The task is to find the pressure at which AlCu2Ag (R-3m) has a mean nearest-neighbour distance of 2.5623 Å, to within 0.0060 Å. Calculations with EAM, run in LAMMPS 22 Jul 2025, are used for this. Only the settings 0, 4, 8 and 16 GPa can be computed.

The search starts at 0 GPa. The result there is 2.6077 Å.

The value so far is too high. Since pressure usually brings the atoms closer together, the next setting is 8 GPa, which gives 2.5462 Å.

Between 0 GPa and 8 GPa the value passes the target. The next run, at 4 GPa, yields 2.5745 Å.

The search ends without a match. Between the neighbouring settings 4 GPa and 8 GPa the result passes the target of 2.5623 Å, yet both results lie outside the tolerance. 4 GPa comes closest, at 2.5745 Å. Linear interpolation puts the target at about 5.7 GPa.